This page records a search for the biaxial strain in the (111) plane at which the density of ReO3 (ReO3 type) comes to 7.450 g/cm³, with a tolerance of 0.010 g/cm³. All runs use r2SCAN in the unnamed plane-wave code. Only the settings -3, -2, -1 and 0 % are available for runs.

The first run, at -2 %, gives 7.521 g/cm³. The value so far is too high. Since stretching a crystal usually lowers its density, the next run moves to 0 %, which gives 7.396 g/cm³.

On a straight line through the two most recent points, the target would be met at about -0.9 %. The closest available setting, -1 %, gives 7.457 g/cm³. That is close enough to the target of 7.450 g/cm³, and the search stops after three runs.

The runs mentioned on this page are tabulated below in the sequence they were done.

```
strain (%),density (g/cm³)
-2,7.521
0,7.396
-1,7.457
```